Here we search for one setting. What biaxial strain in the (0001) plane brings the volume per atom of InCuTe2 (R3m) to 30.19 Å³? We accept any result within 0.06 Å³. The runs use UPET with PET-OMAD-S. The answer must come from the settings we can actually run. Those are -1.6, -0.8, 0, +0.8 and +1.6 %, and only those.

We start at 0 %. The result is 29.56 Å³. Physics tells us that stretching a crystal usually gives it more volume. The value is too low, so we step to +1.6 %. The result is 30.23 Å³. This is within the tolerance, and the search ends. In total we made two runs.